Choosing the number of layers for a set effective electron mass in CdH2O2 (P-3m1)

This search looks for the number of layers that gives CdH2O2 (P-3m1) an effective electron mass of 0.46 mₑ ± 0.01 mₑ. The runs are made with r2SCAN in VASP. The structures were not relaxed with the method used here. They were relaxed with r2SCAN+rVV10 first. Runs are possible only at 1, 2, 3 and 4 layers.

At 2 layers, the first calculation gives 0.36 mₑ. The result is too low, and one run cannot show the direction. So the next run is at 1 layer, which gives 0.45 mₑ. The result is close enough to the target. No further runs are needed.